# Choosing the biaxial strain in its plane that gives MoTeSe (single layer) a target film height

At which biaxial strain in its plane does MoTeSe (single layer) reach a film height of 3.44 Å, within 0.01 Å? This is answered with PBEsol calculations in GPAW. Only the settings -2.4, -1.2, 0, +1.2 and +2.4 % are available for calculation.

Run 1 is at −2.4 % and gives 3.53 Å. At the starting setting, which lies at one end of the range, the value came out too high. All remaining candidates lie on one side of this setting. Of these, −1.2 % was run next. Its result is 3.50 Å.

The last two runs, joined by a straight line, point to about +1.2 %. The closest available setting, +1.2 %, gives 3.44 Å. This is within the tolerance. The search is complete.